The task is to find, among 11 crystals of space group Cmmm, one whose density is 10.85 g/cm³ to within 0.20 g/cm³. Each candidate is calculated in turn with PBEsol in the unnamed code.

We already know the mean atomic mass of all candidates:

```
candidate    mean atomic mass (u)
Al6CoNiRu4                     57
Mn3Co2NiSi6                    42
HfTiC                          79
TiTaMo4                       102
Fe4WTeO12                      40
Al5Co2Ni3                      43
ZrAlInNi2                      70
MnCd2Re5Ge4                   125
ZrHfO4                         56
Zr3TaC4                        63
W2MoS9                         63
```

Among crystals of space group Cmmm, a higher mean atomic mass mostly goes with a higher density, according to earlier results. This helps us choose the next candidate. A calculation for MnCd2Re5Ge4 comes first and yields 11.91 g/cm³. Too high. We therefore choose TiTaMo4, whose mean atomic mass is lower (102 u), and find 10.83 g/cm³. The result fits the target of 10.85 g/cm³, so this is the crystal we wanted. In all, the search took two runs.